Question: which of 10 crystals with the zinc-blende structure has a lattice thermal conductivity at 300 K of 73 W/(m K), within 10 W/(m K)? The lattice thermal conductivity at 300 K is calculated for one candidate at a time, with PET-OMat-S+D3(BJ) in UPET 0.3.1. Earlier calculations give the transverse speed of sound of each candidate:

| candidate | transverse speed of sound (km/s) |
|---|---|
| GaAs | 2.74 |
| AlAs | 3.27 |
| HgS | 1.50 |
| InP | 2.52 |
| CdSe | 1.61 |
| AlP | 4.48 |
| GaP | 3.52 |
| BN | 10.18 |
| AlSb | 2.58 |
| AlN | 6.24 |

Choice of candidate uses a trend from earlier results: among crystals with the zinc-blende structure, those with a higher transverse speed of sound mostly have a higher lattice thermal conductivity at 300 K.

For AlN, taken first, the lattice thermal conductivity at 300 K is 321 W/(m K). To bring the value down, AlAs is chosen (transverse speed of sound 3.27 km/s, lower). Result: 76 W/(m K). Close enough to 73 W/(m K), so this crystal is the answer. Stopped after two runs.